The target is a band gap of 2.139 eV, with a tolerance of 0.200 eV. There are 10 crystals that contain zirconium to choose from. We calculate them one at a time, with revPBE in VASP. The crystal structures were relaxed before these calculations. This was done with another method, PBE.

Here are the candidates with their mean atomic mass. These values are known in advance.

<table>
<tr><th>candidate</th><th>structure</th><th>mean atomic mass (u)</th></tr>
<tr><td>Zr3Si3N8</td><td>P-6</td><td>34</td></tr>
<tr><td>Zr3HfO8</td><td>Pmm2</td><td>48</td></tr>
<tr><td>Ba2ZrTiO6</td><td>P4/mmm</td><td>51</td></tr>
<tr><td>ZrHfTaN3</td><td>P-3m1</td><td>82</td></tr>
<tr><td>ZrHfO4</td><td>Pc</td><td>56</td></tr>
<tr><td>Zr3WSi5Ge3</td><td>P2</td><td>68</td></tr>
<tr><td>SrSc2ZrO6</td><td>R32</td><td>36</td></tr>
<tr><td>Zr3HfSe8</td><td>Pmm2</td><td>90</td></tr>
<tr><td>ZrTiS4</td><td>P2_12_12</td><td>45</td></tr>
<tr><td>ZrHfSi4</td><td>F222</td><td>64</td></tr>
</table>

The mean atomic mass is a good guide here. For crystals that contain zirconium, earlier results show that a higher mean atomic mass mostly means a smaller band gap. We choose candidates with this in mind. The first candidate is ZrTiS4. Its band gap comes out as 0.640 eV. The target is higher than this. We move to a crystal with a lower mean atomic mass. That is Zr3Si3N8, at 34 u. The result is 2.171 eV. That is a match. The crystal meets the target of 2.139 eV, and the search ends after two runs.